## Finding a crystal with a given electron affinity among films with (110) faces that contain sulfur

Task: among 15 films with (110) faces that contain sulfur, find one whose electron affinity is 3.6 eV, within 0.1 eV. Candidates are computed one after another. We use PBEsol in VASP 6.6.1. The band gaps below are taken from earlier calculations, one per candidate.

```
candidate         crystal structure                     film  band gap (eV)
Cd5Se2S3(110)                     –  10 Å, Se at the surface            1.4
SnSeS(110)                     Imma                    5.3 Å            1.0
Be3Te2S(110)                      –   12 Å, S at the surface            1.5
Th5Si5S4O16(110)                  –   13 Å, S at the surface            2.1
VGaS4(110)                     Cmcm                    5.6 Å            0.9
Zn5Se2S3(110)                     –  10 Å, Se at the surface            2.1
Pb3SeS2(110)                 I4/mmm                    6.0 Å            1.3
RbInS2(110)                   I-42d                   10.4 Å            2.1
Li2S(110)              antifluorite                   22.1 Å            3.3
WSnTe2S2(110)                  Imm2                    5.4 Å            0.5
LaSO(110)                      Cmce                    5.4 Å            2.1
SrCaS2(110)                       –   8 Å, Ca at the surface            2.2
Pb5Se4S(110)                 I4/mmm                    6.1 Å            1.2
Hg3SeS2(110)                      –  12 Å, Se at the surface            0.3
Hg5Se2S3(110)                     –  10 Å, Se at the surface            0.4
```

The choice rests on earlier results for films with (110) faces that contain sulfur. There, a larger band gap mostly comes with a smaller electron affinity.

We start with LaSO(110). The result is 1.9 eV. The result lies below the target. So we move to a smaller band gap. VGaS4(110), with 0.9 eV, gives 3.8 eV. A straight line through the last two results puts the target at a band gap of about 1.0 eV. Among those left, SnSeS(110) comes nearest, at 1.0 eV. It gives 4.7 eV. SnSeS(110) did not behave as expected. Its value moved away from the target. The band gap alone does not decide the result. We continue. As the result is too high, Be3Te2S(110) is taken next, its band gap of 1.5 eV being larger. The calculation gives 3.6 eV. This crystal fits. The search is complete after four runs.